# Pressure as a route to a target lattice parameter a in LiPN2 (I-42d)

For LiPN2 (I-42d), we seek the pressure at which the lattice parameter a comes to 4.453 Å within 0.009 Å, using r2SCAN calculations in VASP. Calculations are available only at 0, 5, 10, 15 and 20 GPa, so the answer must be chosen from these settings.

A first calculation at 0 GPa yields 4.517 Å.
Because pressure usually shortens the lattice parameters, a value that is too high calls for a move to 5 GPa. That setting gives 4.456 Å.
With this result inside the tolerance, the search stops.